We seek the biaxial strain in the (0001) plane at which GaInO3 (P6_3/mmc) attains a strain normal to the plane of −2.05 % to within 0.20 %, determining it through PBEsol calculations in VASP. Calculations are available only at -2, -1, +1 and +2 %, so the answer has to be drawn from these settings.

The first run, at −2 %, gives 1.89 %. The result so far was too high, and since a crystal that is stretched in a plane usually gets thinner across it, the next run used +1 %, which gave −0.97 %.

A linear estimate based on the two latest runs gives roughly +2.1 %, and the calculation at the closest available setting, +2 %, returns −1.96 %. This lies within the tolerance, and the search ended there.